# Share of Se replaced by S needed for a given volume per atom in NbPSe (Immm)

The aim is to find the share of Se replaced by S at which NbPSe (Immm) has a volume per atom of 16.964 Å³, within 0.050 Å³. Method: PET-MAD-S 1.6 in UPET. The available settings are 0, 25, 50, 75 and 100 %, and no others can be run.

A run at 100 % yields 16.290 Å³.

Starting at the extreme setting left a value that is too low. Every remaining setting lies on one side. The next run uses 75 % and gives 16.574 Å³.

A straight line through the last two runs reaches the target at about 41 %. The nearest available setting is 50 %, which gives 16.860 Å³.

The direction holds, so the next run continues to 25 %. It gives 17.105 Å³.

No available setting reaches 16.964 Å³ within the tolerance. The results for 25 % and 50 %, which are neighbours, enclose it. Of these, 50 % is closer, giving 16.860 Å³. Drawing a straight line between them, the target is met near 39 %.

For reference, the runs above are listed here in the order they were done.

```
share replaced (%)  volume per atom (Å³)
100                               16.290
75                                16.574
50                                16.860
25                                17.105
```